In this example we search 12 point defects in crystals that contain aluminium for one with a substitution energy of 1.28 eV, within 0.20 eV. Each candidate's substitution energy is calculated in turn with PBEsol in VASP 6.6.1.

Here is the change in volume per atom of each candidate, as found in earlier calculations.

| candidate | crystal structure | defect | change in volume (%) |
|---|---|---|---|
| Ba2AlSbO6 | Fm-3m | Cd-doped, cell of 40 atoms | 4.863 |
| YSc2AlN4 | P2/m | Zr-doped, cell of 32 atoms | −1.671 |
| AlGa2Sb2As | Imm2 | Sn-doped, cell of 30 atoms | 2.136 |
| Ga3AlN4 | P-43m | Si-doped, cell of 32 atoms | −0.086 |
| Al2SbP | R3m | Sn-doped, cell of 28 atoms | −0.287 |
| Al | I4/mmm | Au-doped, cell of 36 atoms | −0.120 |
| Al3CuAs2Se2 | P-4m2 | Sb-doped, cell of 32 atoms | 1.628 |
| TiAlCo4 | F-43m | Pb-doped, cell of 24 atoms | 2.962 |
| GaAl3N4 | Pm-3m | Mg-doped, cell of 32 atoms | 0.238 |
| ScAlGaN3 | I4mm | Sn-doped, −2% biaxial strain in the (001) plane, cell of 30 atoms | 3.546 |
| Al4InAs2P3 | Imm2 | Zn-doped, cell of 30 atoms | −0.283 |
| Al2GaInO6 | P-3m1 | Ti-doped, cell of 40 atoms | 1.854 |

For point defects in crystals that contain aluminium, earlier results suggest that the substitution energy is mostly higher where the change in volume per atom is larger. This is our guide in choosing the next candidate.

The first candidate is Sn-doped Al2SbP. Its substitution energy comes out as 0.98 eV. That falls short of the target, so we choose a candidate with a larger change in volume per atom, namely Si-doped Ga3AlN4 at −0.086 %. The calculation gives 1.86 eV. Too high. Following the rule of thumb, we move to a smaller change in volume per atom and try Zn-doped Al4InAs2P3 (−0.283 %), which gives 1.39 eV. This lies within the tolerance, so we have found our crystal after three runs.